Calculations with PET-OMat-S, run in UPET, were used to find the share of Al replaced by Ga that brings the longitudinal speed of sound of AlCdAsSe (R3m) to 3.96 km/s, allowing a deviation of 0.02 km/s. Calculations for this entry are available only at 0, 33.3, 66.7 and 100 %.

The search begins at 33.3 %, where the result is 4.22 km/s. This is too high, and since a single run does not show which way to go, a second one is made at 100 %, giving 3.96 km/s. This result lies within the tolerance, and the search ends.